This entry searches 16 sheets that contain phosphorus for an electron affinity of 3.99 eV within 0.06 eV, calculating one candidate at a time by rev-vdW-DF2 in VASP.

The band gap of each candidate is known from earlier calculations and is listed below.

```
candidate                              form  band gap (eV)
B3P2N                          single layer            0.9
GeSnPCl                            2 layers            1.0
SnPS3                              2 layers            1.6
ZnPS3                              2 layers            2.0
NiPO3                              2 layers            0.7
MgSnP2S6                       single layer            1.9
BP             turned 180°, B over a hollow            0.4
AlPN2                              2 layers            1.5
Ge2PBr                         single layer            1.2
CrPS4                          single layer            0.7
CdSnP2S6                       single layer            1.9
CdPTe3                         single layer            0.7
SnPHO3                         single layer            4.0
CdPSe3                             2 layers            1.2
GePbPBr                        single layer            0.8
Ti2Tl2AsPSe10                      2 layers            0.8
```

The choice is guided by a trend seen earlier for sheets that contain phosphorus. Where the band gap is larger, the electron affinity is mostly smaller. A first calculation, for CrPS4, gives an electron affinity of 5.19 eV. The value exceeds the target. Next comes MgSnP2S6, with a larger band gap of 1.9 eV, and it gives 4.00 eV. So this is the crystal the search was meant to find.